Let me now determine at which biaxial strain in the plane normal to [001] the volume per atom of AlAs (zinc blende) equals 23.12 Å³ to within 0.04 Å³. I calculate it with PBEsol, running the unnamed code. My calculations are limited to the following settings: -4.9, -4.02, -0.51, 0, +0.38, +1.21, +1.66, +3.74 and +4.88 %.

My first calculation is at +4.88 %. It gives 23.80 Å³. Since the value is too high and stretching a crystal usually gives it more volume, I shift to +3.74 %. The result there is 23.60 Å³. A straight line through the last two runs reaches the target at about +1.00 %. The nearest setting available is +1.21 %, which gives 23.11 Å³. That meets the target 23.12 Å³ within the tolerance, and I stop.